We search 17 crystals that contain sodium for one whose mean nearest-neighbour distance equals 3.2214 Å within 0.0700 Å. Each candidate in turn gets a calculation with PBE+D3(BJ) in CP2K. For every candidate, we already know the mean atomic mass, listed here:

```json
[
  {"candidate": "NaZn2Ge2 (I4/mmm)", "mean atomic mass (u)": 60},
  {"candidate": "NaMgHCl2 (P2/m)", "mean atomic mass (u)": 24},
  {"candidate": "NaAuF4 (I4/mcm)", "mean atomic mass (u)": 49},
  {"candidate": "Na3Bi (Fm-3m)", "mean atomic mass (u)": 69},
  {"candidate": "NaBiS2 (P4/mmm)", "mean atomic mass (u)": 74},
  {"candidate": "Na2IBr (P4/mmm)", "mean atomic mass (u)": 63},
  {"candidate": "NaLi7O4 (P-43m)", "mean atomic mass (u)": 11},
  {"candidate": "Na2LiN3O6 (Imm2)", "mean atomic mass (u)": 16},
  {"candidate": "NaMgAs (P4/nmm)", "mean atomic mass (u)": 41},
  {"candidate": "NaNO2 (Imm2)", "mean atomic mass (u)": 17},
  {"candidate": "Na2In2SeO3 (Imm2)", "mean atomic mass (u)": 50},
  {"candidate": "NaSb (rock salt)", "mean atomic mass (u)": 72},
  {"candidate": "NaLaBiI (P4/mmm)", "mean atomic mass (u)": 124},
  {"candidate": "NaLuBiI (P4/mmm)", "mean atomic mass (u)": 133},
  {"candidate": "Na3SbO4 (I-43m)", "mean atomic mass (u)": 32},
  {"candidate": "NaInCl4 (R-3m)", "mean atomic mass (u)": 47},
  {"candidate": "Na3PN2O6 (Imm2)", "mean atomic mass (u)": 19}
]
```

To choose among the candidates, the search uses what earlier results show for crystals that contain sodium, namely that a higher mean atomic mass mostly comes with a larger mean nearest-neighbour distance.

1. The first candidate, NaAuF4, gives 2.0474 Å.
2. A higher mean atomic mass should raise the value, so we try NaLaBiI (124 u) and find 3.2477 Å.

So the search ends here, with the crystal it looks for.